This report tracks a search for the share of Ru replaced by Co that brings the lattice parameter c of HfRuB (P-62m) to 3.1771 Å within 0.0060 Å, using LDA in SIESTA. Calculations can be run at 0, 33.3, 66.7 and 100 % and at no other settings.

Starting at 0 % gives 3.1390 Å.

Since the first run, at an extreme setting, came out too low, settings on only one side are left. Next: 33.3 %, giving 3.1730 Å.

The target, 3.1771 Å, is met within tolerance. Search complete.